One at a time, candidates from 12 germanium vacancies are calculated with rev-vdW-DF2 in VASP 6.6.1, until one shows a defect formation energy of 1.45 eV within 0.04 eV.

The candidates and their maximum shift of a host atom, as found in earlier calculations, are as follows.

| candidate | crystal structure | defect | max. shift of a host atom (Å) |
|---|---|---|---|
| GeBiSbS4 | R3m | Ge vacancy, cell of 27 atoms | 0.91 |
| Ge2As2Te5 | P-3m1 | Ge vacancy, cell of 35 atoms | 0.36 |
| GeSb2Te4 | R3m | Ge vacancy, cell of 27 atoms | 0.20 |
| GeSb2S4 | – | Ge vacancy, sheet, cell of 27 atoms | 1.00 |
| Ge3I4Br2 | P-3m1 | Ge vacancy (next to 6 Br), cell of 35 atoms | 0.17 |
| GeSb2Te3S | R3m | Ge vacancy, cell of 27 atoms | 0.20 |
| GeSb2Te2Se2 | R3m | Ge vacancy, cell of 27 atoms | 0.19 |
| PtGeSb2Te5 | P3m1 | Ge vacancy, cell of 35 atoms | 0.40 |
| Ge2SnTe2Se | P3m1 | Ge vacancy (next to 6 Te), cell of 23 atoms | 0.36 |
| GaGe2SbTe5 | P3m1 | Ge vacancy (site 2 of 2), cell of 35 atoms | 0.37 |
| Ge2Sb2Te5 | P-3m1 | Ge vacancy, cell of 35 atoms | 0.31 |
| GeSb2Se4 | R3m | Ge vacancy, cell of 27 atoms | 0.21 |

In earlier results for germanium vacancies, maximum shift of a host atom and defect formation energy have mostly moved in opposite directions, a larger maximum shift of a host atom going with a lower defect formation energy. This helps decide which candidate to try.

1. The first candidate is the Ge vacancy in GeSb2S4, with a defect formation energy of 0.96 eV.
2. The result is below the target. The next candidate, the Ge vacancy in GeBiSbS4, has a smaller maximum shift of a host atom of 0.91 Å and gives 1.06 eV.
3. The value falls short of the target. Next is the Ge vacancy in PtGeSb2Te5, which has a smaller maximum shift of a host atom (0.40 Å), and it gives -0.42 eV.
4. The result for the Ge vacancy in PtGeSb2Te5 does not follow the rule of thumb and lies further from the target. Other factors besides the maximum shift of a host atom play a part, and the search goes on. To bring the value up, a crystal with a smaller maximum shift of a host atom is chosen: the Ge vacancy in Ge3I4Br2, at 0.17 Å. It gives 2.29 eV.
5. Joining the last two results with a straight line points to a maximum shift of a host atom of roughly 0.24 Å. Of those left, the Ge vacancy in GeSb2Se4, at 0.21 Å, is nearest. It gives 1.44 eV.

This is the crystal the search was looking for, found after five runs.